**Finding the share of Ag replaced by K that gives AgBr (rock salt) a set bulk modulus**

Which share of Ag replaced by K gives AgBr (rock salt) a bulk modulus of 14.8 GPa, within 0.9 GPa? Runs with PET-OMAD-S in UPET settle it. You can run the calculation at 0, 25, 75 and 100 %, but at no other setting.

The run at 75 % comes first and returns 17.1 GPa.

The result is above the target, and the direction to move is not yet known. A run at 0 % gives 50.7 GPa.

The last step went the wrong way, so the next run is on the other side, at 100 %: 14.9 GPa.

That meets the target 14.8 GPa within the tolerance. Search complete after three runs.